**Finding a given formation energy among crystals of space group R3m that contain aluminium**

Search among 9 crystals of space group R3m that contain aluminium for a formation energy of -0.15 eV/atom (tolerance 0.02 eV/atom). Each candidate run separately, PBE in SIESTA. Table of candidates with mean atomic mass, known in advance:

| candidate | mean atomic mass (u) |
|---|---|
| Al8AsP7 | 31.72 |
| Al5Ga2As5P2 | 50.78 |
| Al2PN | 24.74 |
| Al4SbAs3 | 56.81 |
| Nb3Mn3Al2 | 62.19 |
| LuSc3AlN5 | 40.69 |
| AlAgAu | 110.61 |
| Al2Ga5As5P2 | 59.94 |
| Al2SbAs | 62.66 |

Earlier results for crystals of space group R3m that contain aluminium show that a higher mean atomic mass mostly goes with a higher formation energy. This guides the choice of candidates here.

First candidate: Al5Ga2As5P2. Formation energy: -0.50 eV/atom. To bring the result up, Al2SbAs is calculated next, with a higher mean atomic mass of 62.66 u. It gives -0.31 eV/atom. This is too low, so the next candidate has a higher mean atomic mass: AlAgAu, with 110.61 u. It gives -0.14 eV/atom. This is the crystal sought. Search closed.